**Tuning the density of Sn3PbSe4 (Pm-3m) by share of Se replaced by S**

The question addressed here is at which share of Se replaced by S the density of Sn3PbSe4 (Pm-3m) equals 6.16 g/cm³ to within 0.04 g/cm³. Calculations with r2SCAN in VASP are used to answer it. The available runs are restricted to the settings 0, 25, 50, 75 and 100 %.

The initial run is made at 100 % and gives 5.73 g/cm³.

Because the initial run was made at the extreme setting and its value was too low, the search could continue in one direction only. At 50 % the value is 6.15 g/cm³.

This lies within the tolerance, and the search is complete after two runs.